We want the density of BaSnO3 (cubic perovskite) to come to 7.482 g/cm³, give or take 0.020 g/cm³, by changing the share of Sn replaced by Ru. Each run is a calculation with PBEsol in VASP 6.6.1. Only the following settings are available for runs: 0, 33.3, 66.7 and 100 %.

The first run, at 33.3 %, gives 7.231 g/cm³.

This is too low, and one run cannot tell us which way to go. A second run at 0 % gives 7.141 g/cm³.

The last step went the wrong way, so we try 66.7 %, on the other side. This gives 7.354 g/cm³.

The change was in the right direction but too small. Going further, to 100 %, we find 7.492 g/cm³.

This result is close enough to the target of 7.482 g/cm³, and we stop here after four runs.

An interpolation between the runs places the exact value of 7.482 g/cm³ at about 97.6 %.